# Choice of the pressure for a given density of TiO2 (I4_1/amd)

This section finds the pressure that gives TiO2 (I4_1/amd) a density of 4.175 g/cm³. The tolerance is 0.010 g/cm³. PET-OMAD-S calculations in UPET 0.3.1 are used. The choice of setting is limited to 0, 4, 8 and 12 GPa.

The first run, at 0 GPa, gives 3.913 g/cm³. The current result is too low. It is known that pressure raises the density. This points to 8 GPa, which gives 4.088 g/cm³. A linear estimate from the last two runs puts the target near 12.0 GPa. We run at 12 GPa, the closest setting, and get 4.173 g/cm³. This value is within the tolerance of the target. The search took three runs in total.